Control of volume per atom in Nb4AlTe8 (F-43m) by biaxial strain in the (111) plane

For Nb4AlTe8 (F-43m), we seek the biaxial strain in the (111) plane that yields a volume per atom of 25.91 Å³ to within 0.09 Å³, by means of PBEsol calculations in VASP. The search is restricted to the discrete settings -3, -1.5, 0, +1.5 and +3 %.

The search begins at 0 %, where the value is 26.20 Å³. The present value is too high. Because stretching a crystal usually gives it more volume, the appropriate next setting is -3 %, and this yields 25.41 Å³. A linear estimate from the two latest runs gives approximately -1.1 %. Running at the nearest available setting, -1.5 %, yields 25.90 Å³. The result agrees with 25.91 Å³ to within the tolerance, so the search ends here, after three runs in total.